The refractive index of crystals that contain yttrium: selection of a crystal with the wanted value

Which of 11 crystals that contain yttrium has a refractive index of 3.002, within 0.050? Candidates are calculated one after another with PBEsol in VASP.

The table below lists the band gap of every candidate, as obtained in earlier calculations.

```
candidate,structure,band gap (eV)
CsRbNaYCl6,F-43m,5.06
YSc3O6,R3,4.25
Na3Lu2YS6,C2/m,2.10
LiYTe2,R-3m,0.73
Y2ScCu2AgO6,C2,2.50
YTlS2,P6_3/mmc,1.30
YScSi2O7,C2,4.72
YAlO3,P6_3/mmc,3.60
YScGaN3,P3m1,0.71
CsYSe2,R-3m,1.65
YScIn2N4,P2/m,1.78
```

The choice is guided by a trend seen in earlier results for crystals that contain yttrium: as the band gap rises, the refractive index mostly falls.

YScSi2O7 is calculated first, giving 1.860. The result is too low. YTlS2, whose band gap is smaller at 1.30 eV, follows and gives 2.764. This is too low, so a crystal with a smaller band gap is taken next: YScGaN3, with 0.71 eV. It gives 3.133. A straight line through the last two results puts the target at a band gap of about 0.92 eV. LiYTe2 comes nearest among those left (0.73 eV) and gives 3.024. With four runs made in total, this crystal is identified as the one sought.